For Si3Ge (R3m), we ask which thickness of a hydrogen-capped film with (11-20) faces gives a band gap of 0.986 eV, with a tolerance of 0.060 eV, and answer it with PBEsol runs in SIESTA. Runs can be performed at 3.9, 5.8, 7.8 and 9.7 Å, but not at any intermediate setting.

A first run at 5.8 Å gives 1.420 eV. This is too high, and one run does not show which way to go, so we try 7.8 Å, which gives 1.120 eV. The trend is right but the step was too short, so we run at 9.7 Å and get 0.952 eV. This is within the tolerance, so the search ends here after three runs.